We search for the biaxial strain in the (001) plane that sets the mean nearest-neighbour distance of GaIn3P4 (Amm2) to 2.448 Å within 0.001 Å. Each run uses LDA in CP2K 2026.2. Calculations are available only at -1.5, -0.75, 0, +0.75 and +1.5 %.

The first run, at 0 %, gives 2.437 Å. The result to date is too low. The next step follows from the fact that stretching a crystal usually moves its atoms apart. Setting +1.5 % gives 2.448 Å. With this result inside the tolerance, the search stops.